## Finding the pressure that gives Si3N4 (Fd-3m) a chosen volume per atom

The question here is at which pressure the volume per atom of Si3N4 (Fd-3m) reaches 8.217 Å³, to within 0.008 Å³. We answer it with PBEsol calculations in VASP. Any answer must be taken from the settings that can actually be run, which are 0, 1.5, 3, 4.5 and 6 GPa.

The first run, at 0 GPa, gives 8.301 Å³.

So far the result is too high, and we know that pressure lowers the volume per atom. That points to 3 GPa as the next setting. It gives 8.222 Å³.

That is close enough to the target of 8.217 Å³, and the search stops after two runs.